Calculations with PET-OMat-S, run in UPET 0.3.1, are used to find the strain along [110] under uniaxial stress that brings the density of BaFe2AsP (I4mm) to 6.07 g/cm³, allowing 0.01 g/cm³ either way. The choice is limited, as the calculations can be carried out only at 0, +1.2, +2.4 and +3.6 %.

A first calculation at 0 % comes out at 6.15 g/cm³. At this point the value is too high. It is well established that stretching a crystal usually lowers its density, so +1.2 % is the sensible next step. It gives 6.11 g/cm³. If the last two results are joined by a straight line, the target lies at about +2.4 %. The nearest setting available, +2.4 %, gives 6.07 g/cm³. The result is within the tolerance, so the search finishes after three runs.